MoS2 (P6_3/mmc): finding the share of Mo replaced by Nb that gives a chosen shear modulus

At what share of Mo replaced by Nb does the shear modulus of MoS2 (P6_3/mmc) reach 24.35 GPa, within 0.80 GPa? Calculations with r2SCAN+D3(BJ) in the unnamed plane-wave code answer this question. Calculations can be run only at the settings 0, 25, 50 and 100 %.

The first run, at 0 %, gives 41.24 GPa. The opening run sat at one end of the range of settings. Its value is too high. This leaves only the settings on one side. The search continues with 50 %, which yields 33.74 GPa. The target is still ahead. The next setting, 100 %, gives 24.87 GPa. The result falls within the tolerance around the target. The search is complete after three runs.